**Finding a target band gap among crystals of two elements**

Task: which of 9 crystals of two elements has a band gap of 7.47 eV, within 0.20 eV? We calculate the band gap with r2SCAN0 in VASP, one candidate at a time. The mean atomic mass of each candidate is already known. It is listed below.

\begin{tabular}{lrr}
\hline
candidate & structure & mean atomic mass (u) \\
\hline
CsBr & CsCl type & 106 \\
CsCl & CsCl type & 84 \\
KI & zinc blende & 83 \\
PbTe & CsCl type & 167 \\
SrCl2 & fluorite & 53 \\
KCl & CsCl type & 37 \\
CdI2 & CdI2 type & 122 \\
AgBr & rock salt & 94 \\
ZrSe2 & CdI2 type & 83 \\
\hline
\end{tabular}

We use a trend from earlier results. In crystals of two elements, a higher mean atomic mass usually comes with a smaller band gap.

First we calculate CdI2. Its band gap is 4.33 eV. The result is too low. Next comes a crystal with a lower mean atomic mass. We take ZrSe2 (83 u) and get 1.86 eV. Against the rule of thumb, ZrSe2 moves us away from the target. The mean atomic mass is clearly not all that counts. The search continues. We need a higher result, so we take KCl, with a lower mean atomic mass of 37 u. The calculation gives 7.54 eV. So this crystal is the one we wanted. We stop.